Target mean nearest-neighbour distance of BP (wurtzite) and the corresponding biaxial strain in the (11-20) plane

The aim is to establish, by SCAN calculations in GPAW, the biaxial strain in the (11-20) plane at which the mean nearest-neighbour distance of BP (wurtzite) equals 1.961 Å to within 0.001 Å. The settings that can be calculated are 0, +0.8, +1.6 and +2.4 %. Values in between cannot be run.

A first calculation at 0 % yields 1.955 Å. Because stretching a crystal usually moves its atoms apart, a value that is too low points towards +1.6 %. That setting is run next and yields 1.966 Å. Drawing a straight line through the two most recent results puts the target near +0.87 %. At +0.8 %, the closest available setting, the result is 1.961 Å. That is within tolerance. The required setting is +0.8 %, giving 1.961 Å against a target of 1.961 Å, found in three runs.